The task is to find, among 12 crystals that contain selenium, a crystal whose band gap is 2.603 eV, within 0.100 eV. Each candidate is calculated in turn with HSE06 as implemented in the unnamed code. As a guide, the known values of the mean atomic mass are listed below for each candidate.

| candidate | structure | mean atomic mass (u) |
|---|---|---|
| FeAg2GeSe4 | Pmn2_1 | 83 |
| AlCd2AuSe4 | I-42m | 96 |
| Mg2Zn2HgSe5 | I-4m2 | 77 |
| AgAsSeS | R3m | 73 |
| Ta2Se5 | Cmmm | 108 |
| TeSe3 | R-3c | 91 |
| Cd2SeS | I-42d | 84 |
| Cd2SeO | P-4m2 | 80 |
| PbSe | zinc blende | 143 |
| LiAlCd2Se4 | I-42m | 72 |
| ScAgSe2 | I-42d | 78 |
| InSe | rock salt | 97 |

Earlier results for crystals that contain selenium show a tendency for the band gap to be smaller when the mean atomic mass is higher. This is used to guide the selection.

Starting with Ta2Se5, we obtain a band gap of 0.000 eV. The value falls short of the target, so we turn to a lower mean atomic mass and calculate AgAsSeS (73 u), which yields 0.643 eV. Since the result is too low, the next candidate should have a lower mean atomic mass. We choose LiAlCd2Se4, with 72 u, and obtain 2.632 eV. This value agrees with the target of 2.603 eV within the tolerance, so this crystal is the one looked for.